## Picking one of the films that contain indium by its electron affinity

Which of 8 films that contain indium has an electron affinity of 3.91 eV, within 0.03 eV? We calculate the electron affinity with PBE in Quantum ESPRESSO, one candidate at a time.

Earlier calculations give us a starting point: the band gap of each candidate, shown in the table below.

```
candidate          crystal structure    film  band gap (eV)
Ga3In2As5(11-20)                 R3m   6.3 Å          0.464
GaInSbP(11-20)                  P3m1   8.5 Å          0.922
Sc3AlInN5(010)                  Imm2   4.5 Å          1.402
GaIn2Sb3(100)                  I-4m2   6.9 Å          0.233
Ga4InSb5(11-20)                  R3m   6.7 Å          0.190
InSbTe3(010)                      Cc  16.3 Å          0.670
Al2In3As4P(11-20)                R3m   8.4 Å          1.174
InN(11-20)                  wurtzite   9.0 Å          0.383
```

Among films that contain indium, a larger band gap usually goes with a smaller electron affinity, according to earlier results. This helps us decide which candidate to try next.

We begin with GaIn2Sb3(100), which gives 4.33 eV. That is too high, so next we take a crystal with a larger band gap: InN(11-20), whose band gap is 0.383 eV. It gives 4.96 eV. With InN(11-20) we ended up further from the target, contrary to the rule of thumb. Clearly band gap does not decide everything, and we continue. We are too high, which points to a crystal with a larger band gap. With 0.922 eV, GaInSbP(11-20) fits, and it gives 3.92 eV. With that, this crystal meets the target of 3.91 eV, and no further candidates need checking.